To find the biaxial strain in the (0001) plane at which the mean nearest-neighbour distance of SiC (R3m) is 1.888 Å, within 0.002 Å, I ran a series of calculations with r2SCAN in VASP 6.6.1. I should add that I can only run the calculations at 0, +1, +2 and +3 % and at nothing in between.

The first run, at +2 %, gave 1.894 Å. The value so far was too high, and since stretching a crystal usually moves its atoms apart, the next setting had to lie on the side that corrects this. I chose +1 %, which gave 1.893 Å. The value moved toward the target without reaching it, so the next run was at 0 %, further in the same direction, and came out at 1.884 Å. No setting reached the target in the end. 0 % and +1 % are neighbours among the available settings, and 1.888 Å lies between their results, yet neither result falls within the tolerance. The closer of the two is 0 %, with 1.884 Å, and a straight line between them reaches the target at about +0.4 %.